## Selecting from crystals that contain mercury by band gap

Among 12 crystals that contain mercury, we seek one with a band gap of 2.148 eV (within 0.050 eV). Candidates are calculated singly, with PBEsol in GPAW 26.7.0, until one meets this.

Each candidate's formation energy, known from earlier work of this kind, is given in the table that follows.

```
candidate             formation energy (eV/atom)
K2HgO2 (I4/mmm)                          -1.1055
MgHg2S3 (P3m1)                           -0.6168
Zn2BeHgTe4 (I-42m)                       -0.3054
Zn2CdHgSe4 (P3m1)                        -0.5013
Al3InHg2Se8 (C2)                         -0.6161
Hg2SnTe2Se (P-3m1)                       -0.1820
Hg4Te2SeS (C2/m)                         -0.0807
CdCu4HgSn2Te8 (Amm2)                     -0.1506
Zn2CdHgTe4 (P3m1)                        -0.3122
Mg3CdHgSe4S (Pm)                         -0.9059
HgSnS2 (R-3m)                            -0.2917
MgZn2HgTe4 (I-42m)                       -0.4326
```

Earlier results for crystals that contain mercury show that those with a higher formation energy mostly have a smaller band gap. This guides the choice of the next candidate. The first candidate is Mg3CdHgSe4S, whose band gap comes out as 0.690 eV. As the result lies below the target, the next choice is K2HgO2, with a lower formation energy of -1.1055 eV/atom. It gives 2.141 eV. This crystal is therefore the one we were looking for, and no further candidates need checking.